To identify which of 15 crystals that contain lanthanum has a bulk modulus of 83.98 GPa within 7.00 GPa, we compute the bulk modulus of individual candidates sequentially with PBEsol in the unnamed code. The following table gives the mean nearest-neighbour distance of the candidates, taken from previous calculations.

```
candidate	structure	mean nearest-neighbour distance (Å)
Ca3La3Pb2	R-3m	3.490
LaCdGe	P6_3mc	2.844
La2TiRuO6	P4/mmm	2.089
LaMnAs	P4/nmm	2.613
LaRu3B2	P6/mmm	2.327
NaLaSn2O6	P4/mmm	2.174
LaMg7	P4/mmm	3.139
La3ScN	Pm-3m	2.754
LaCd	CsCl type	3.345
LaSc2N3	P-3m1	2.330
LaNbSe4	C2/c	2.592
LaScSn	I4/mmm	3.135
La2Ni2Sn	P4/mbm	2.760
RbLaSeO	Pmm2	2.583
Ca2LaRuO6	R-3	2.073
```

The choice of the next candidate is informed by earlier results for crystals that contain lanthanum, in which the bulk modulus tends to be lower where the mean nearest-neighbour distance is larger. The first candidate is NaLaSn2O6, with a calculated bulk modulus of 159.80 GPa. The result being too high, the search proceeds to La2Ni2Sn, whose mean nearest-neighbour distance of 2.760 Å is larger. It returns 79.35 GPa. With this result, the desired crystal has been found after two runs in total.